Adjusting share of Ge replaced by Se to reach a target lattice parameter a in GeO2 (rutile)

For GeO2 (rutile), the share of Ge replaced by Se is varied until the lattice parameter a comes to 4.427 Å within 0.004 Å, with each run calculated by PBEsol in the unnamed plane-wave code. We can run the calculations at 0, 6.25, 12.5 and 25 %, and at no other settings.

A first run at 6.25 % comes out at 4.447 Å. That is too high, and one run does not show which way to go, so a second run follows at 0 %. It gives 4.428 Å. Here the result falls within the tolerance around the target 4.427 Å, and the search ends.